For Al3Ga2InN6 (P3m1), the strain along [0001] under uniaxial stress is sought that gives a band gap of 1.31 eV, with a tolerance of 0.01 eV. All runs use PBEsol in VASP. Only the settings -3, -2, -1 and 0 % are available for the calculations.

The first run is made at 0 % and gives 1.16 eV. Since the result at the extreme setting was already too low, the search continues on the one remaining side with -1 %, which gives 1.24 eV. Drawing a straight line through the two latest results puts the target near -1.9 %, so the next run is at -2 %. It gives 1.31 eV. That lies within the tolerance, and no further runs are needed.